# Finding the strain along [0001] under uniaxial stress that gives ZrTa6C7 (R-3m) a chosen mean nearest-neighbour distance

We want to find the strain along [0001] under uniaxial stress at which ZrTa6C7 (R-3m) has a mean nearest-neighbour distance of 2.2253 Å, give or take 0.0006 Å. To get there we run PBEsol calculations in the unnamed code. Keep in mind that runs are possible only at -2, -1, 0, +1 and +2 %, and at no other setting.

First we try 0 %. The result is 2.2265 Å. Here the physics tells us where to go: stretching a crystal usually moves its atoms apart. Our value is too high, so we step to -1 % and get 2.2234 Å. So the search ends without a setting that works. The results for -1 % and 0 % sit on either side of 2.2253 Å, and each is outside the tolerance. Of the two, 0 % comes closest, with 2.2265 Å. Drawing a straight line between them, we would reach the target at roughly -0.4 %.